# Adjusting share of Zn replaced by Mg to set the Poisson's ratio of ZnTe (zinc blende)

Target: a Poisson's ratio of 0.31 (tolerance 0.01) for ZnTe (zinc blende), adjusted through the share of Zn replaced by Mg. Method: PET-OMAD-S, UPET 0.3.1. Calculations are available only at 0, 25, 50, 75 and 100 %.

The first run, at 50 %, gives 0.33. The value is too high. To determine the direction of change, a second run at 100 % was made, which gives 0.40. A linear estimate based on the last two runs gives about 36 %. Of the available settings, 25 % is closest. It yields 0.31. With 0.31 at 25 %, the target of 0.31 is reached. The search took three runs.